We want the strain along [100] under uniaxial stress at which ZrHfSi2O8 (I-4m2) has a mean nearest-neighbour distance of 1.7248 Å. A deviation of up to 0.0006 Å is acceptable. The calculations use PBE in VASP 6.6.1. Only the settings -2.4, -1.2, 0, +1.2 and +2.4 % are available for the calculations.

The first run is at 0 %. It gives 1.7228 Å. Physics helps here: stretching a crystal usually moves its atoms apart. The current value is too low. So we move to +2.4 %. Its result is 1.7258 Å. A straight line through the last two runs reaches the target at about +1.6 %. The nearest available setting is +1.2 %. It gives 1.7244 Å. The tolerance is met. The search took three runs.